To find a crystal among 8 crystals that contain germanium with a minimum direct gap of 1.6 eV (within 0.1 eV), I calculated candidates one at a time using PBEsol+SOC in VASP. Before these runs, all structures were relaxed with PBEsol. Below is the mean atomic mass of each candidate, which is known in advance.

```
candidate           mean atomic mass (u)
BaAlGeH (P3m1)                      59.5
SiGe (zinc blende)                  50.4
Si3GeC4 (P3m1)                      25.6
MgGeN2 (P3m1)                       31.2
SiGe (wurtzite)                     50.4
Zr2HfGeS8 (C222)                    57.5
BaGaGeH (P3m1)                      70.2
TiMnRhGe (F-43m)                    69.6
```

To pick the next candidate, it helps that earlier results for crystals that contain germanium show the minimum direct gap mostly falling as the mean atomic mass rises: a higher mean atomic mass tends to mean a smaller minimum direct gap.

For Si3GeC4, the first candidate, the calculation gives 3.2 eV. Since the result is above the target, I picked SiGe (zinc blende), with a higher mean atomic mass of 50.4 u, and got 1.5 eV. This crystal matches 1.6 eV within tolerance, which ends the search.